Calculations with PBE in the unnamed code are used to find the strain along [001] under uniaxial stress that brings the mean nearest-neighbour distance of ScAuSn (half-Heusler) to 2.816 Å, within 0.001 Å. Calculations are available only at the following settings: -1.5, 0, +1.5 and +3 %.

Starting at 0 %, the value comes out as 2.820 Å. The value so far is too high. Since stretching a crystal usually moves its atoms apart, the next run uses −1.5 %, which gives 2.816 Å. The target of 2.816 Å is thus met within the tolerance, and the search stops here.